To determine the biaxial strain in the (0001) plane that gives TiAl (WC type) a volume per atom of 16.866 Å³ (within 0.050 Å³), I performed calculations with PBE in CP2K 2026.2. Calculations are available only at the following settings: 0, +1, +2 and +3 %.

A first calculation at 0 % yields 16.718 Å³.

The value so far is too low. Since stretching a crystal usually gives it more volume, I move to +1 %, which gives 16.948 Å³.

Between 0 % and +1 %, which are adjacent among the available settings, the result passes through 16.866 Å³, but neither setting gives a value within the tolerance. I therefore report +1 % as the closest, with 16.948 Å³. Linear interpolation places the target at about +0.6 %.